The aim here is to find the biaxial strain in the (001) plane at which the strain normal to the plane of ZrHfVN3 (Imm2) reaches 0.73 % within 0.20 %, using PBEsol calculations in VASP. Runs are available at -2, -1, +1 and +2 % and at no other settings, which means the setting in question can only be one of these.

A first calculation at +1 % yields −0.73 %.

It is known that a crystal that is stretched in a plane usually gets thinner across it. With the current value too low, this pointed the search toward −2 %, and the run there gave 1.65 %.

A straight line through the last two runs reaches the target at about −0.8 %, so the nearest available setting, −1 %, is taken next and gives 0.81 %.

The result is within the tolerance of the target, which concludes the search.